### Finding the biaxial strain in the (110) plane at which TiN (rock salt) reaches a target Fermi velocity

We look for the biaxial strain in the (110) plane that brings the Fermi velocity of TiN (rock salt) to 6.89 ×10⁵ m/s (tolerance 0.02 ×10⁵ m/s), using PBEsol in Quantum ESPRESSO 7.5. The geometries are those relaxed beforehand with PBE. Runs are possible only at -1.5, -0.75, 0, +0.75 and +1.5 %.

Starting at 0 %, the calculation returns 7.12 ×10⁵ m/s. That is too high. One run does not show which way to go, so a second run follows at -1.5 %. It gives 7.23 ×10⁵ m/s. Moving this way takes us away from the target. At +0.75 %, on the opposite side, we get 7.00 ×10⁵ m/s. A linear estimate places the target at about +1.83 %. Since +1.5 % is the nearest available setting, the next run uses it and gives 6.89 ×10⁵ m/s. At +1.5 %, with 6.89 ×10⁵ m/s, the target of 6.89 ×10⁵ m/s is met. The search takes four runs.